### The thickness of a film with (010) faces at which Ga3AlAs4 (Cm) reaches a target ionisation energy

The question here is which thickness of a film with (010) faces sets the ionisation energy of Ga3AlAs4 (Cm) to 5.267 eV, within 0.020 eV, and we answer it with PBE calculations in GPAW. Calculations are possible at 4.1, 6.1, 8.1 and 10.2 Å and at no intermediate or further settings.

Our first run uses 4.1 Å and returns 5.573 eV. A first result above the target at the outermost setting leaves only one direction open. The search therefore turns to 8.1 Å and finds 5.280 eV. With this value inside the tolerance, no further run is needed.